## Finding the strain along [110] under uniaxial stress that gives Fe3NiN (Pm-3m) its wanted volume per atom

Calculations with PBEsol in VASP tell us at which strain along [110] under uniaxial stress the volume per atom of Fe3NiN (Pm-3m) equals 10.259 Å³ within 0.005 Å³. Only the settings -1.5, -0.75, 0, +0.75 and +1.5 % are available for a run, and the search stays within them.

At 0 %, the first calculation yields 10.229 Å³. So far the value is too low. We know that stretching a crystal usually gives it more volume. This points to +1.5 % as the next setting, and it yields 10.283 Å³. Drawing a straight line through the last two results, we expect the target at about +0.83 %. The closest setting we can use is +0.75 %, which yields 10.257 Å³. The result falls within the tolerance, which completes the search.

The table below lists every run described above, in the order in which we make them.

| strain (%) | volume per atom (Å³) |
|---|---|
| 0 | 10.229 |
| 1.5 | 10.283 |
| 0.75 | 10.257 |